We look for the biaxial strain in the (001) plane at which AlP (zinc blende) has a minimum direct gap of 4.020 eV, within 0.020 eV. The runs use r2SCAN in VASP. Admissible settings: -1.2, 0, +1.2 and +2.4 %. No intermediate values can be computed.

Starting at +1.2 % gives 3.750 eV. This is too low. One run does not show which way to go, so a second run is made at 0 %. It gives 3.940 eV. Right direction, too short a step. The next run, at -1.2 %, gives 4.010 eV. The deviation from the target 4.020 eV is within the tolerance. The search ends here.